# A screen of sulfur-doped crystals by change in volume per atom

This part of the data set asks which of 10 sulfur-doped crystals has a change in volume per atom of 4.036 %, within 0.200 %. The change in volume per atom is calculated for one candidate at a time with MACE-MPA-0 in MACE 0.3.16.

For each candidate, the distance to the site's neighbours is already known from previous calculations. These values are listed below.

```json
[
  {"candidate": "Li4Br3Cl", "crystal structure": "Pm-3m", "defect": "S-doped, cell of 32 atoms", "mean distance to neighbours (Å)": 2.4192},
  {"candidate": "ZnSiN2", "crystal structure": "R3m", "defect": "S-doped, cell of 28 atoms", "mean distance to neighbours (Å)": 2.1419},
  {"candidate": "ScVO4", "crystal structure": "I4_1/amd", "defect": "S-doped, cell of 36 atoms", "mean distance to neighbours (Å)": 2.1101},
  {"candidate": "SrCuSeF", "crystal structure": "P4/nmm", "defect": "S-doped, cell of 32 atoms", "mean distance to neighbours (Å)": 2.3868},
  {"candidate": "ZrBN2Cl", "crystal structure": "I-4m2", "defect": "S-doped, cell of 25 atoms", "mean distance to neighbours (Å)": 1.7180},
  {"candidate": "AlGa4As5", "crystal structure": "I-4", "defect": "S-doped, cell of 30 atoms", "mean distance to neighbours (Å)": 2.5004},
  {"candidate": "NbGaO4", "crystal structure": "C2/m", "defect": "S-doped, cell of 36 atoms", "mean distance to neighbours (Å)": 2.2491},
  {"candidate": "CaMgAsI", "crystal structure": "Pmm2", "defect": "S-doped, cell of 32 atoms", "mean distance to neighbours (Å)": 2.5910},
  {"candidate": "Zr3O", "crystal structure": "R-3c", "defect": "S-doped, cell of 32 atoms", "mean distance to neighbours (Å)": 2.4657},
  {"candidate": "Ta4CN", "crystal structure": "P-3m1", "defect": "S-doped, cell of 24 atoms", "mean distance to neighbours (Å)": 2.3399}
]
```

Within sulfur-doped crystals, previous results show an opposite trend between the two properties: as the distance to the site's neighbours increases, the change in volume per atom mostly decreases. The next candidate is chosen with this in mind. The search starts with S-doped Li4Br3Cl, whose change in volume per atom turns out to be 3.440 %. The last result is too low, so a crystal with a smaller distance to the site's neighbours is next: S-doped Ta4CN, whose distance to the site's neighbours is 2.3399 Å. It gives 2.679 %. S-doped Ta4CN did not follow the rule of thumb: its result lies further from the target. The distance to the site's neighbours is therefore not all that matters. The search goes on. To bring the result up, the search picks a crystal with a smaller distance to the site's neighbours: S-doped ZnSiN2 (2.1419 Å). It gives 3.929 %. This crystal meets the target of 4.036 %, which ends the search.